The search described here concerns the pressure at which the volume per atom of ReMoS6 (P4/m) attains 20.301 Å³, allowing a deviation of 0.060 Å³. It relies on calculations with PBE, run in CP2K. Results can be obtained at 0, 2, 4, 6 and 8 GPa, and at no other settings.

The search begins at 0 GPa, where the result is 20.763 Å³. It is known that pressure lowers the volume per atom. As the value at this stage is too high, the search proceeds to 4 GPa, which gives 20.107 Å³.

According to a linear estimate from the last two runs, the target lies at about 2.8 GPa. The calculation is carried out at 2 GPa, the nearest available setting, and produces 20.420 Å³. The target of 20.301 Å³ is bracketed by the results for 2 GPa and 4 GPa, which are neighbours among the available settings, and neither is within the tolerance. The setting 2 GPa comes nearest, with 20.420 Å³, and a straight-line interpolation suggests that the target corresponds to about 2.8 GPa.